We have 13 crystals of three elements. We want one with a transverse speed of sound of 2.056 km/s, give or take 0.070 km/s. Each candidate is calculated separately with PBEsol in VASP 6.6.1.

Earlier calculations give the volume per atom of each candidate. The table below lists these values.

```
candidate     structure  volume per atom (Å³)
AlGa2As3             Cm                 22.77
CaMg3Se4          Pm-3m                 21.68
CsRb3O4              C2                 22.67
NaPbO2           P4/mmm                 13.71
Na2MgSe2           Ibam                 25.11
ScCuAs2          P4/nmm                 16.40
ZrIrSb     half-Heusler                 20.76
CaSnO3              R-3                 13.38
Cd3Te2S            P3m1                 30.92
ScAlN2            P-4m2                 12.31
ZnCd3S4           P-43m                 23.29
GePbO4             Cmmm                 11.72
KTlBr2            P-3m1                 35.39
```

The volume per atom is a good guide here. For crystals of three elements, earlier results show that a larger volume per atom mostly means a lower transverse speed of sound. We choose candidates with this in mind.

1. Our first choice is GePbO4. For it we obtain 2.543 km/s.
2. This result is too high. So we pick a crystal with a larger volume per atom. We choose NaPbO2, whose volume per atom is 13.71 Å³. It gives 2.660 km/s.
3. This step did not help. The result for NaPbO2 went the wrong way. The volume per atom is only a rough guide. So we keep searching. Since the value is too high, we pick a candidate with a larger volume per atom. That is ZrIrSb, at 20.76 Å³, which yields 2.636 km/s.
4. The value lies above the target. The next candidate should have a larger volume per atom. Na2MgSe2 has 25.11 Å³, and it gives 1.857 km/s.
5. A straight line through the last two results puts the target at a volume per atom of about 24.00 Å³. Of the remaining candidates, ZnCd3S4 comes nearest (23.29 Å³), and it gives 2.104 km/s.

This crystal is the one we wanted. The search ends after five runs.